This section records a search for the biaxial strain in the (001) plane that brings the in-plane stress of BiAsO4 (I4_1/a) to 2.28 GPa, with a tolerance of 0.40 GPa. All runs use PBE in VASP 6.6.1. Calculations are available only at the following settings: -2, -1, +1 and +2 %.

A first calculation at -1 % gives -2.33 GPa. Because more stretching needs more tensile stress, a value that is too low points the search towards +1 %, where the result is 2.16 GPa. As this falls within the tolerance, the search is complete.